Task: set the share of Ga replaced by Al so that the density of Ga4BAs5 (R3m) is 4.707 g/cm³, within 0.060 g/cm³. Method: PET-OMat-S. Program: UPET. Runs are possible only at 0, 25, 62.5, 75 and 100 %.

The search starts at 75 %. The result is 4.098 g/cm³.

The value is too low. One run does not show the direction. A second run at 25 % gives 4.742 g/cm³.

This lies within the tolerance. The search is complete after two runs.